Which of 8 crystals of two elements has a density of 4.1 g/cm³, within 0.3 g/cm³? This is found by calculations with PET-OMAD-S in UPET 0.3.1, one candidate at a time. The candidates are listed below, with their known mean atomic mass.

```
candidate  structure  mean atomic mass (u)
B6Sb            R-3m                  26.7
ScRh       CsCl type                  73.9
GeSn            Amm2                  95.7
Hf5Si3      P6_3/mcm                 122.1
CdSe       NiAs type                  95.7
RuS2            Pnnm                  55.1
Mg2Ag       P6_3/mmc                  52.2
Tl4Pt          Im-3m                 202.5
```

The choice is guided by earlier results for crystals of two elements. In these, a higher mean atomic mass mostly went with a higher density.

The first choice is Tl4Pt, with a result of 12.1 g/cm³. The result is too high. A lower mean atomic mass is therefore sought. Mg2Ag is chosen (52.2 u), and it gives 4.3 g/cm³. The target of 4.1 g/cm³ is met by this crystal. The search stops here.